### Search over biaxial strain in the (001) plane for the target band gap of MgSn5O6 (P4mm)

For MgSn5O6 (P4mm), we vary the biaxial strain in the (001) plane and calculate the band gap with r2SCAN+rVV10 in VASP until it meets 0.41 eV, within 0.02 eV. A relaxation with r2SCAN+D3(BJ) precedes these calculations and supplies the crystal structures. Our setup supports runs at -1.5, -0.75, 0, +0.75 and +1.5 % only.

The search begins at -1.5 %, with a result of 0.29 eV. The first run uses a setting at the end of the available range and gives a value that is too low. Only settings on one side remain, so the next run uses -0.75 %, which gives 0.41 eV. That is within the tolerance, which ends the search after two runs.